Among 16 crystals that contain mercury, the task is to identify a crystal whose bulk modulus equals 93.40 GPa within 2.00 GPa. Each candidate in turn is calculated with SevenNet-l3i5 in SevenNet. The following table collects the mean nearest-neighbour distance of every candidate, taken from earlier calculations.

| candidate | structure | mean nearest-neighbour distance (Å) |
|---|---|---|
| Mn2HgIr4Ge | R-3m | 2.593 |
| MgCd2Cu2HgO6 | Cm | 2.068 |
| HgGeH6 | Fm-3m | 1.692 |
| Zn4HgTe2Se3 | R3m | 2.557 |
| Zn2CdHgS4 | P3m1 | 2.437 |
| HfCu2HgS4 | I-42m | 2.383 |
| Zn2Hg2TeSe2S | P3m1 | 2.539 |
| Cs2CaHgF6 | Fm-3m | 2.488 |
| ZnCdHgS3 | Imm2 | 2.478 |
| CdHg4Se5 | Imm2 | 2.707 |
| Hg3TeSe2 | Imm2 | 2.744 |
| Mn2Ni4HgSi | R-3m | 2.419 |
| Zn2Hg2SeS3 | P3m1 | 2.458 |
| ZnCdHg4Te3Se3 | Cm | 2.707 |
| ZnCdHg2S4 | Amm2 | 2.473 |
| MgHg2SeS2 | P3m1 | 2.576 |

Among crystals that contain mercury, earlier results show that those with a larger mean nearest-neighbour distance mostly have a lower bulk modulus. This trend guided the choice of candidates.

As a starting point, ZnCdHg4Te3Se3 is calculated, giving a bulk modulus of 37.56 GPa.

As this is below the target, the next candidate is MgCd2Cu2HgO6, whose mean nearest-neighbour distance of 2.068 Å is smaller. Its calculation yields 94.07 GPa.

This crystal is therefore the one that was sought, found after two runs.